# Finding the biaxial strain in the (0001) plane that gives MnCr2Sb3 (P-3m1) the mean nearest-neighbour distance we want

We want to find the biaxial strain in the (0001) plane at which MnCr2Sb3 (P-3m1) has a mean nearest-neighbour distance of 2.6773 Å, give or take 0.0010 Å. To get there, we run PBEsol in VASP. Keep in mind that the choices are -1, -0.5, 0, +0.5 and +1 %. We can't do a run at any other setting.

Our first run is at +1 %, and it comes out at 2.6951 Å. So far the result is too high. The physics helps here: stretching a crystal usually moves its atoms apart. Following that, we pick 0 %, which comes out at 2.6800 Å. That moved us toward the target but not all the way, so we push on to −1 %. It gives 2.6657 Å. Somewhere between −1 % and 0 % is where we want to be. At −0.5 %, which lies in that range, we get 2.6728 Å. We end up between −0.5 % and 0 %, two adjacent settings whose results straddle 2.6773 Å. Neither is close enough. If we pick the nearer, that's 0 % at 2.6800 Å, and a straight line between the two results crosses the target at around −0.19 %.